Finding the pressure that gives HfO2 (P4_2/nmc) a chosen band gap

Let me now determine at which pressure the band gap of HfO2 (P4_2/nmc) equals 5.758 eV to within 0.005 eV. I calculate it with HSE06, running Quantum ESPRESSO. The geometries used here come from an earlier relaxation with r2SCAN, which is a different method. For this question I work with the settings 0, 2.5, 5 and 7.5 GPa only, because those are the ones at which a run can be done.

I begin at 7.5 GPa, which gives 5.728 eV. Since the first run sat at the edge of the range and fell short, I can only move in one direction. I take 2.5 GPa and obtain 5.799 eV. Drawing a straight line through the last two results, I expect the target near 5.4 GPa. I take the closest available setting, 5 GPa, and get 5.757 eV. The result lies within the tolerance of the target, so I am done after three runs.